It was to be determined at which pressure the volume per atom of HfSn3S8 (P-4m2) comes to 20.85 Å³ within 0.10 Å³. Calculations were performed with VASP 6.6.1 at the r2SCAN+D3(BJ) level. Only the settings 0, 1.5, 3, 4.5 and 6 GPa can be used for the runs.

Initially, 0 GPa was used, and 22.44 Å³ was obtained. So far the result is too high. It is known that pressure lowers the volume per atom. Accordingly, 1.5 GPa is chosen as the next setting, and 21.73 Å³ is obtained. Drawing a straight line through the last two points yields about 3.4 GPa for the target. The next run was therefore performed at 3 GPa, giving 21.22 Å³. A straight line through the last two runs reaches the target at about 4.1 GPa. The nearest available setting, 4.5 GPa, was used next and gave 20.80 Å³. The search was concluded at 4.5 GPa, where 20.80 Å³ meets the target of 20.85 Å³. Altogether, four runs were needed.